The question to be answered is at which thickness of a film with (100) faces the surface energy of Si3GeC2 (Imm2) reaches 1.608 J/m², within 0.003 J/m². It is answered by calculations with PBEsol in GPAW. The settings at which a calculation may be performed are restricted to 4.8, 6.4, 8 and 9.6 Å.

At 9.6 Å, the calculation yields 1.512 J/m². The first run is made at an extreme setting and yields a value that is too low. The remaining settings all lie on one side of it, so 6.4 Å is chosen next. The result is 1.616 J/m².

Since the target falls between the values obtained at 6.4 Å and 9.6 Å, an intermediate setting, 8 Å, is chosen. The result is 1.608 J/m². This is within the tolerance, and the search is ended.